At which strain along [010] under uniaxial stress does the band gap of ScInSi2O7 (C2) come to 3.43 eV, within 0.01 eV? We answer this with PBE calculations in VASP. Runs are possible only at 0, +1, +2 and +3 %.

The first run, at 0 %, gives 3.48 eV. Result of the first run: too high, at the end of the range of settings. The search therefore continues on the one remaining side, with +1 %, which gives 3.43 eV. 3.43 eV at +1 % meets the target of 3.43 eV. Total: two runs.